For MgCd3Se2S2 (Cm), the aim is a minimum direct gap of 1.79 eV within 0.03 eV, reached by varying the thickness of a film with (010) faces. The runs use PBEsol in Quantum ESPRESSO 7.5. Runs can be carried out at 4.2, 6.3, 8.4 and 10.5 Å, and at no other setting.

The opening run is made at 6.3 Å and gives 1.88 eV. The value is above the target, but one result cannot show how the setting should change. A second run at 4.2 Å gives 2.26 eV. Reversing the direction of the last step, the next run at 8.4 Å gives 1.81 eV. This value lies within the tolerance of the target, so the search stops here.

The runs described above are listed below in the order in which they were performed.

| thickness (Å) | minimum direct gap (eV) |
|---|---|
| 6.3 | 1.88 |
| 4.2 | 2.26 |
| 8.4 | 1.81 |